The question is at which strain along [001] under uniaxial stress the volume per atom of Sn3Te2Se (I4/mmm) reaches 31.041 Å³, within 0.020 Å³. We answer it with PET-MAD-S 1.6 calculations in UPET 0.3.1. Each run must use one of the settings 0, +0.5, +1 and +1.5 %. Other settings are not available.

The first run, at 0 %, gives 30.908 Å³. Known from physics: stretching a crystal usually gives it more volume. With the current value too low, the search moves to +0.5 % and obtains 31.039 Å³. This lies within the tolerance around the target of 31.041 Å³, so the search ends after two runs.